To find the share of Ba replaced by Sr at which BaF2 (fluorite) had a mean nearest-neighbour distance of 2.55 Å, within 0.01 Å, a series of PET-MAD-S 1.6+D3(BJ) calculations was run in UPET 0.3.1. Only the settings 0, 25, 50, 75 and 100 % were available for the runs.

Starting at 75 %, the first result was 2.53 Å. The value lay below the target, but one run did not indicate the direction of change. A second run at 100 % gave 2.50 Å. A straight line through the last two runs reached the target at about 58 %. The nearest available setting was 50 %, which gave 2.55 Å. The search was therefore finished, having reached 2.55 Å within the tolerance.